Among 10 crystals of space group Pm that contain selenium, one with an effective hole mass within 0.03 mₑ of 0.30 mₑ is sought. Calculations with rev-vdW-DF2 in VASP are run for one candidate at a time. From earlier calculations, the candidates have the following values of the band gap.

| candidate | band gap (eV) |
|---|---|
| WMo3Te4Se3S | 0.76 |
| WMoSe3S | 0.82 |
| Ga3SbTe4Se2 | 0.32 |
| ZrPtSe2S2 | 0.39 |
| WMo3TeSe3S4 | 0.75 |
| Ge7SnTe3Se5 | 0.38 |
| Zn5Sn3TeSe7 | 1.24 |
| Ge7SnSe5S3 | 0.78 |
| Sn2Pb2Te3Se | 0.39 |
| Hg4SeS3 | 0.99 |

Among crystals of space group Pm that contain selenium, a larger band gap has mostly gone with a larger effective hole mass in earlier results, and the search uses this as a guide.

1. The search begins with WMo3Te4Se3S, which gives 1.53 mₑ.
2. That is too high, so a crystal with a smaller band gap comes next: Ge7SnTe3Se5, with 0.38 eV. It gives 0.32 mₑ.

Here the search is complete. This is the crystal that matches 0.30 mₑ.